Among 14 crystals of space group P-6m2, one with a maximum atomic spin moment of 3.6 μB ± 0.1 μB is to be found. PBE calculations in VASP 6.6.1 are made for one candidate at a time. The crystal structures had been relaxed with PBEsol before these calculations. Values of density of states near the Fermi level, known for each candidate from previous calculations, are summarised in the following table.

```
candidate   DOS within 0.2 eV of the Fermi level (states/eV per atom)
Co7Ir                                                             1.0
Co2AuSn                                                           1.1
VIn2CS                                                            0.6
Y2CrCoO6                                                          0.6
Sc2MnSiN4                                                         0.2
Y2AlCoO6                                                          0.4
Co3Ge2                                                            0.9
ScCrInC                                                           0.8
Mn2AlAs3                                                          0.7
Y2MnCoO6                                                          0.4
ZnCo3NiCu3                                                        0.8
FeSbTe2S2                                                         0.6
Ru4GeSn                                                           1.4
Co3NiCu3Ag                                                        0.8
```

The candidates were chosen with the help of a trend seen in earlier results for crystals of space group P-6m2: where the density of states near the Fermi level is higher, the maximum atomic spin moment is mostly smaller. A first calculation for ScCrInC yields 1.5 μB. The result is below the target. Sc2MnSiN4, whose density of states near the Fermi level is lower (0.2 states/eV per atom), is calculated next, and 3.7 μB is obtained. The search is complete at this point. The crystal sought is this one, found after two runs.